### Search over shear strain between [100] and [010] for a target mean nearest-neighbour distance of Fe4CoNi (Pm)

To find the shear strain between [100] and [010] giving Fe4CoNi (Pm) a mean nearest-neighbour distance of 2.4102 Å (tolerance 0.0020 Å), a series of PBEsol calculations was run in GPAW. Permitted settings for the runs: 0, +2.25, +4.5 and +6.75 %.

Run 1 at 0 % gives 2.4188 Å. The first run used a setting at one end of the range, and its result was too high. Only settings on one side of it remain, so +4.5 % is run next. It gives 2.3956 Å. A straight line through the last two runs reaches the target at about +1.7 %. The nearest available setting is +2.25 %, which gives 2.4097 Å. This meets the target of 2.4102 Å within the tolerance, and the search stops here.